**Identification of a crystal with a given transverse speed of sound among crystals that contain carbon**

The question is which of 13 crystals that contain carbon has a transverse speed of sound of 6.483 km/s, within 0.100 km/s. The transverse speed of sound is calculated for one candidate at a time with PBE in GPAW. For all candidates the mean atomic mass is available in advance. It is listed below.

```
candidate  structure  mean atomic mass (u)
Si3GeC4        P-43m                  25.6
Ti4C3N         Pm-3m                  30.2
Si4Ge3C        P-43m                  42.8
Ti3TaC4        Pm-3m                  46.6
CO2         P4_12_12                  14.7
VC         rock salt                  31.5
HfC        rock salt                  95.3
Sc3GaC         Pm-3m                  43.3
SiGe5C2        P-42m                  51.9
WC         rock salt                  97.9
SiC             Imm2                  20.0
SnC3           P-4m2                  38.7
Ca4CSI2         C2/m                  57.3
```

The selection relies on a trend found earlier for crystals that contain carbon: a higher mean atomic mass mostly accompanies a lower transverse speed of sound.

1. Sc3GaC is calculated first and gives 4.646 km/s.
2. This is too low, so a crystal with a lower mean atomic mass is taken next: CO2, with a mean atomic mass of 14.7 u. It gives 6.546 km/s.

This is the crystal that was looked for, and the search stops here.